Using PBEsol in Quantum ESPRESSO 7.5, we calculate the volume per atom of one candidate after another from 14 crystals of space group I-4m2 until one comes within 0.80 Å³ of 32.00 Å³. For each candidate we already know the mean atomic mass, as listed below.

| candidate | mean atomic mass (u) |
|---|---|
| BaLiGaP2 | 55 |
| Hg5Te4Se | 159 |
| NbWCN | 76 |
| ZrTiO4 | 34 |
| GeBiSbTe4 | 131 |
| Ga2BSb2As | 78 |
| CoCuPt2 | 128 |
| AlIn2Sb2As | 96 |
| NbCrO4 | 35 |
| AlGa2Sb2P | 73 |
| YInMoSnS8 | 56 |
| MnCoSb | 79 |
| Y2AsPSe8 | 76 |
| Ga3Sb2P | 81 |

The choice is guided by earlier results for crystals of space group I-4m2, in which those with a higher mean atomic mass mostly have a larger volume per atom as well.

The first candidate is AlGa2Sb2P, whose volume per atom comes out as 25.69 Å³.

Since the value falls short of the target, the next candidate should have a higher mean atomic mass. This is Ga3Sb2P, at 81 u, which yields 25.47 Å³.

Contrary to the rule of thumb, Ga3Sb2P takes us further from the target. Clearly mean atomic mass is not the only factor, and we continue. Since the value falls short of the target, the next candidate should have a higher mean atomic mass. This is AlIn2Sb2As, at 96 u, which yields 30.50 Å³.

As the result lies below the target, the next choice is CoCuPt2, with a higher mean atomic mass of 128 u. It gives 13.13 Å³.

With CoCuPt2 the value moved in the wrong direction, which shows that mean atomic mass does not decide everything. The search continues. As the result lies below the target, the next choice is Hg5Te4Se, with a higher mean atomic mass of 159 u. It gives 33.55 Å³.

Since the value exceeds the target, the next candidate should have a lower mean atomic mass. This is GeBiSbTe4, at 131 u, which yields 31.47 Å³.

Since this agrees with 32.00 Å³, the crystal sought has been found, after six runs.